AlP (zinc blende): adjusting strain along [110] under uniaxial stress to reach a prescribed maximum zone-centre phonon frequency without LO shift

The question addressed is which strain along [110] under uniaxial stress brings the maximum zone-centre phonon frequency without LO shift of AlP (zinc blende) to 455 cm⁻¹, within 1 cm⁻¹. Answers are obtained from LDA calculations carried out in CP2K. Within this study, a crystal can be evaluated at -4.5, -3, -1.5 and 0 % only.

A first calculation is made at -1.5 % and returns 450 cm⁻¹. The result lies below the target. To establish which way to proceed, the calculation is repeated at -4.5 %, with the result 461 cm⁻¹. Drawing a straight line through the two most recent points, one expects the target at roughly -2.9 %. The run at -3 %, the nearest available setting, gives 455 cm⁻¹. This is within the tolerance around the target, and no further runs are needed. The search required three runs in total.